We look for an effective electron mass of 1.309 mₑ, within 0.050 mₑ, among 10 crystals that contain carbon. The candidates are calculated one after the other with PBE, run in VASP 6.6.1. The band gap of each candidate has been calculated before. These results are collected below.

```
candidate         band gap (eV)
NaLiMgC2O6 (R3)           4.218
Cd4CCl4 (I4/mmm)          0.407
Mg2C2S3O3 (C2)            2.479
Si7SnC8 (Pm)              1.502
KCO2 (Pbam)               2.746
Li2CO3 (C2/m)             4.480
BaMgC2O6 (R-3m)           4.060
SiSn2CO8 (C2)             2.425
Ge2CO6 (C222)             3.192
Sn2CO6 (C222)             1.559
```

Earlier results for crystals that contain carbon show that those with a larger band gap mostly have a larger effective electron mass. We use this to guide the choice.

1. Our first calculation is for Ge2CO6. The effective electron mass is 0.474 mₑ.
2. The result falls short of the target. So we look for a larger band gap and take Li2CO3, with 4.480 eV. Its result is 1.676 mₑ.
3. Drawing a straight line through the last two results, we expect the target near a band gap of 4.087 eV. The closest remaining candidate is BaMgC2O6 at 4.060 eV, and it gives 0.957 mₑ.
4. A linear estimate from the last two results points to a band gap of about 4.266 eV. Among the remaining crystals, NaLiMgC2O6 is closest at 4.218 eV, and it yields 1.311 mₑ.

That value is near enough to the target, and we stop here with this crystal.